Determination of the strain along [010] under uniaxial stress that gives Al2SbAs (Pmn2_1) a prescribed density

Calculations with PBEsol in GPAW are used to find the strain along [010] under uniaxial stress at which the density of Al2SbAs (Pmn2_1) comes to 4.085 g/cm³, allowing a deviation of 0.005 g/cm³. Only the settings -4.5, -3, -1.5 and 0 % are accessible to calculation.

The first run, at 0 %, gives 4.023 g/cm³. At this stage the result is too low. It is known that stretching a crystal usually lowers its density, and the search therefore moves to -1.5 %, where the value is 4.052 g/cm³. According to a straight line through the last two points, the target lies at about -3.2 %. Of the available settings, -3 % is nearest. It yields 4.084 g/cm³. The result is thus close enough to the target, and the search is complete after three runs.